### ZnCd2Te2Se (P3m1): finding the biaxial strain in the (0001) plane that gives a chosen minimum direct gap

This section determines the biaxial strain in the (0001) plane at which ZnCd2Te2Se (P3m1) attains a minimum direct gap of 0.397 eV, with a tolerance of 0.004 eV. All runs use PBEsol in VASP. Only the settings -0.75, 0, +0.75 and +1.5 % can be computed.

At -0.75 %, the calculation yields 0.315 eV. With the first run at the edge of the range and its value too low, one side of the range is closed. The next run is at 0 %. Its value is 0.343 eV.

A linear estimate from the last two runs puts the target near +1.45 %. We run at +1.5 %, the closest available setting, and obtain 0.395 eV. With this result the target is met within the tolerance. In total the search took three runs.